The question addressed here is which biaxial strain in the (0001) plane gives Cu (hcp) an in-plane stress of −7.462 GPa, to within 0.700 GPa. Runs are carried out with PBEsol in VASP. Runs may be carried out at -2, -1, +1 and +2 %, and at no other settings.

At +2 %, the starting point, the result is 5.421 GPa. The value so far is too high. Since more stretching needs more tensile stress, the next setting lies on the side this indicates, and −1 % gives −3.634 GPa. Fitting a straight line to the last two results puts the target at roughly −2.3 %. The closest setting that can be used is −2 %, and it gives −7.839 GPa. The target is reached to within tolerance, and the search ends.